Among 9 crystals of space group P4/mbm that contain oxygen, the target is a formation energy of -3.3112 eV/atom to within 0.0200 eV/atom. Calculations use PBE in GPAW and treat one candidate at a time. The table below lists the mean nearest-neighbour distance of every candidate, taken from earlier calculations.

| candidate | mean nearest-neighbour distance (Å) |
|---|---|
| NaTaO3 | 2.11 |
| SrSnO3 | 2.18 |
| NaNbO3 | 2.10 |
| Sr2HfSnO6 | 2.19 |
| Sr2ZrSnO6 | 2.19 |
| NaSbO3 | 2.09 |
| SrHfO3 | 2.21 |
| LiTaO3 | 2.07 |
| Sr2TiSnO6 | 2.13 |

Earlier results show a trend for crystals of space group P4/mbm that contain oxygen. Those whose mean nearest-neighbour distance is larger mostly have a lower formation energy, and this guides the selection.

First, NaTaO3 is calculated. Its formation energy is -2.6257 eV/atom. The result exceeds the target. Moving to a larger mean nearest-neighbour distance, we take SrSnO3 (2.18 Å), which gives -2.1937 eV/atom. The result for SrSnO3 moved away from the target, against the rule of thumb, so the mean nearest-neighbour distance is not all that counts. The search continues. To bring the value down, SrHfO3 is chosen for its larger mean nearest-neighbour distance of 2.21 Å. It yields -3.3150 eV/atom. This is the crystal the search was looking for.